Goal: a mean nearest-neighbour distance of 2.1350 Å for Sr3Ru2SnO9 (P4/mmm), within 0.0020 Å, by tuning the biaxial strain in the (110) plane. Calculations: PBE in VASP. I can only run the calculations at -2, -1, 0, +1 and +2 %.

Run 1 at 0 %: 2.1551 Å. The current value is too high, and stretching a crystal usually moves its atoms apart. That points me to -1 %, which came out at 2.1457 Å. The linear estimate from the last two runs is about -2.1 %. I used -2 %, the closest setting, and got 2.1361 Å. That matches 2.1350 Å within tolerance. Done.